Among 12 crystals of space group I4/mmm that contain ruthenium, we look for one with a Drude plasma energy of 4.374 eV, within 0.100 eV, calculating each candidate separately with r2SCAN in the unnamed plane-wave code. Earlier calculations give the volume per atom for every candidate, as shown in the table.

| candidate | volume per atom (Å³) |
|---|---|
| Ta2AlRu | 16.044 |
| Ta2PtRu | 15.917 |
| CuRuW2 | 14.228 |
| LaRu2Ge2 | 18.818 |
| Ta2AgRu | 16.291 |
| PtRhRu2 | 13.963 |
| CaRu2P2 | 16.138 |
| LaRu2P2 | 17.775 |
| RuMo2 | 15.149 |
| Ru2Mo | 14.267 |
| ZrRu2Si2 | 15.516 |
| Al3Ru2 | 13.519 |

For crystals of space group I4/mmm that contain ruthenium, earlier results suggest that the volume per atom and the Drude plasma energy tend to move in opposite directions. Candidates with a larger volume per atom are therefore expected to have a lower Drude plasma energy.

First in line is Ta2AgRu, with a calculated value of 5.735 eV. To bring the value down, the search moves to a larger volume per atom. With 17.775 Å³, LaRu2P2 is chosen, and it gives 4.358 eV. This is the crystal that was sought, and no further candidates need to be checked.